Which biaxial strain in the (11-20) plane brings the maximum zone-centre phonon frequency without LO shift of ZnS (P6_3mc) to 334 cm⁻¹, within 1 cm⁻¹, can be answered with PBEsol calculations in the unnamed plane-wave code, and that is what was done here. Runs are only possible at -0.8, 0, +0.8 and +1.6 %, so the answer has to come from one of those settings.

A first calculation at 0 % comes out at 339 cm⁻¹.

That is too high, and since a single run does not show which way to go, a second run was made at +1.6 %, giving 330 cm⁻¹.

From a straight line through the last two runs, the target should be met at around +0.89 %. The closest setting is +0.8 %, and it gives 334 cm⁻¹.

This is close enough to the target of 334 cm⁻¹, and the search ends after three runs.